# Which of the crystals that contain tin has the target maximum zone-centre phonon frequency without LO shift?

We look for a crystal with a maximum zone-centre phonon frequency without LO shift of 345 cm⁻¹, give or take 10 cm⁻¹, among 16 crystals that contain tin. The maximum zone-centre phonon frequency without LO shift is computed for one candidate after another, with PET-OMat-S in UPET 0.3.1.

For every candidate, the mean atomic mass is known in advance. Here they are:

| candidate | structure | mean atomic mass (u) |
|---|---|---|
| WSnS4 | P-4m2 | 71.8 |
| AgPdSn8 | C222 | 116.4 |
| CoCuAgSn | F-43m | 87.3 |
| RuSnS4 | Cmmm | 58.0 |
| CoNi4AgSn2 | R3m | 79.9 |
| Sn5C3 | Cm | 78.7 |
| Zn3SnS4 | P4/mmm | 55.4 |
| SiSnPbC | P3m1 | 91.5 |
| Ru4SiSn3 | R3 | 98.6 |
| CoCu2Au3Sn6 | P-3m1 | 124.1 |
| Ni2Cu3AgSn2 | Pmm2 | 81.7 |
| Hf3Fe6Sn2C | P-3m1 | 93.3 |
| Sn4PbSe5 | I4/mmm | 107.7 |
| In2CoAuSn6 | C2 | 119.8 |
| Ta4V6SiSn | P-3m1 | 98.0 |
| CuAuSn4Pb4 | C2 | 156.4 |

Past results for crystals that contain tin point the way: a higher mean atomic mass has mostly come with a lower maximum zone-centre phonon frequency without LO shift, and the choice follows from that. The search begins with Sn5C3. Its maximum zone-centre phonon frequency without LO shift is 508 cm⁻¹. The value lies above the target, and Sn4PbSe5, whose mean atomic mass of 107.7 u is higher, is tried next. The result is 140 cm⁻¹. Following a straight line through the two latest results, we aim for a mean atomic mass of about 91.5 u. That points to SiSnPbC (91.5 u), which gives 756 cm⁻¹. A linear estimate based on the last two results gives a mean atomic mass of roughly 102.3 u. Among those left, Ru4SiSn3 is closest at 98.6 u. Its result is 346 cm⁻¹. So this is the one, and no further candidates need checking.